The task was to find the biaxial strain in the (111) plane at which the phonon-limited hole mobility at 300 K normal to the strained plane of BN (zinc blende) reached 243.3 cm²/(V s), within 9.0 cm²/(V s). This was determined with PBEsol calculations in Quantum ESPRESSO. Mobilities combine HSE06 bands (VASP) with GGA electron–phonon couplings (Quantum ESPRESSO). Runs were restricted to -1, -0.5, 0, +0.5 and +1 %.

The starting point was -0.5 %. The result was 264.6 cm²/(V s).

This was too high. With only one run, the direction was not yet known, so a second run was made at -1 %. It gave 241.3 cm²/(V s).

The result met the target of 243.3 cm²/(V s) within the tolerance, so no further runs were made.